The task is to find the strain along [010] under uniaxial stress at which Ge4TeSe2S (Pm) has a minimum direct gap of 0.691 eV, to within 0.005 eV. The calculations use LDA in GPAW 26.7.0 with local orbitals. Before the calculations, each structure was relaxed using rev-vdW-DF2. The calculations can be set up for the following settings and no others: -2.25, -1.5, -0.75 and 0 %.

At -2.25 %, the first calculation yields 0.740 eV.

The first result, taken at an end of the range, was too high. This leaves only one direction open. Running with -0.75 % gives 0.650 eV.

From the last two runs, a linear estimate gives roughly -1.43 %. The nearest setting is -1.5 %, with a result of 0.690 eV.

The result lies within the tolerance, and the target of 0.691 eV is met after three runs.